The question is at which biaxial strain in the (001) plane the mean nearest-neighbour distance of SrLaCuO4 (Cmmm) reaches 2.089 Å, within 0.002 Å. Calculations with PBEsol in SIESTA answer it. Only the settings -2.4, -1.6, -0.8 and 0 % are available for runs.

At 0 % the result is 2.101 Å. The result up to now is too high. The relevant fact is that stretching a crystal usually moves its atoms apart. This points toward -1.6 %. At -1.6 % the value is 2.079 Å. By a linear estimate, the target lies near -0.87 %. The next run uses -0.8 %, which is nearest. It gives 2.089 Å. This value counts as a match for the target of 2.089 Å. The search ends here.